This search looks for the pressure at which the volume per atom of Sr2ZrTiO6 (P4/mmm) hits 12.89 Å³ to within 0.02 Å³, using rigid-ion Morse as implemented in LAMMPS. Calculations can be done at 0, 1.5, 3 and 6 GPa, and at no other setting.

A first calculation at 0 GPa yields 13.32 Å³. Our last value was too high, and since pressure lowers the volume per atom, we know where to look next. The run at 1.5 GPa gives 13.20 Å³.

Fitting a straight line to the last two runs gives an estimate of about 5.4 GPa. We take 6 GPa, as close as we can get, and obtain 12.90 Å³. That meets the target of 12.89 Å³ within the tolerance, so no further runs are needed.